The search determines the biaxial strain in the (111) plane at which the mean nearest-neighbour distance of LaZn (CsCl type) reaches 3.1933 Å to within 0.0050 Å, using PBE calculations in VASP. The computed data cover only the settings -3, -2, -1 and 0 %.

At −1 % the result is 3.2308 Å. The result is too high, and because stretching a crystal usually moves its atoms apart, the correction points toward −2 %. The run there gives 3.2041 Å. Going further in the same direction, the run at −3 % gives 3.1777 Å. No available setting reaches the target of 3.1933 Å. The neighbouring settings −3 % and −2 % give results on either side of it, but neither lies within the tolerance. The closest is −2 %, with 3.2041 Å, and a straight line between the two results reaches the target at about −2.4 %.